Here we want to know what pressure brings the minimum direct gap of Mg2SnO4 (spinel) to 2.260 eV, within a tolerance of 0.010 eV. Each step is a calculation with PBEsol using FLEUR. Keep in mind that runs can only be done at the following settings: 0, 2.5, 5 and 10 GPa.

As a first run, we take 0 GPa. This gives 1.996 eV. The first run already used a setting at the end of the range, and its value came out too low. That leaves only the settings on one side of it, so the next run uses 5 GPa. It gives 2.136 eV. Next, we draw a straight line through the last two points. It meets the target near 9.4 GPa, so we run at 10 GPa, the closest setting, and get 2.259 eV. This result is close enough to the target of 2.260 eV, and the search stops here after three runs.